## SrSnS3 (Amm2): adjusting pressure to reach a prescribed volume per atom

At what pressure does SrSnS3 (Amm2) attain a volume per atom of 23.76 Å³, to within 0.09 Å³? Calculations with PBE in VASP are used to answer this. Calculations are available only at the following settings: 0, 1.5, 3 and 4.5 GPa.

At 0 GPa, the initial calculation yields 25.54 Å³. So far the value is too high. It is known that pressure lowers the volume per atom. The search therefore moves to 3 GPa, and the result is 24.24 Å³. According to a linear estimate based on the last two runs, the target should be met at about 4.1 GPa. At 4.5 GPa, the nearest setting that can be used, the result is 23.71 Å³. The target of 23.76 Å³ is thereby met within the tolerance, and the search stops here.